## The longitudinal speed of sound of crystals that contain vanadium: a search for a target value

There are 12 crystals that contain vanadium to choose from. The aim is a longitudinal speed of sound of 6.076 km/s, within 0.200 km/s. Candidates are calculated one after the other with SevenNet-l3i5 in SevenNet 0.13.0.

Each candidate's mean nearest-neighbour distance is available from earlier calculations. These values appear in the table that follows.

| candidate | structure | mean nearest-neighbour distance (Å) |
|---|---|---|
| V4Co2Ni2SiGe3 | Fmm2 | 2.36 |
| VAl6GaO12 | R3 | 1.89 |
| VNi2Pd3SiGe2 | Pm | 2.43 |
| ZrHfVN3 | Imm2 | 2.16 |
| VAlGe | Fdd2 | 2.62 |
| BaVBi2 | I4/mmm | 3.14 |
| Hf4VC5 | R-3m | 2.26 |
| VRuSi | half-Heusler | 2.46 |
| Ta3VCN3 | P3m1 | 2.18 |
| Ti2VCN2 | I4mm | 2.08 |
| VWGe | I4mm | 2.67 |
| V6AlP | Pm-3 | 2.39 |

The choice is guided by a trend. For crystals that contain vanadium, those with a larger mean nearest-neighbour distance mostly show a lower longitudinal speed of sound. First, Ta3VCN3 is calculated. Its longitudinal speed of sound is 6.383 km/s. The value is too high. A larger mean nearest-neighbour distance is called for, so Hf4VC5 comes next (2.26 Å). The result is 6.370 km/s. This is too high. The next candidate should have a larger mean nearest-neighbour distance. We take V4Co2Ni2SiGe3, with a mean nearest-neighbour distance of 2.36 Å. It gives 6.187 km/s. The result matches the target of 6.076 km/s. This crystal is the one sought.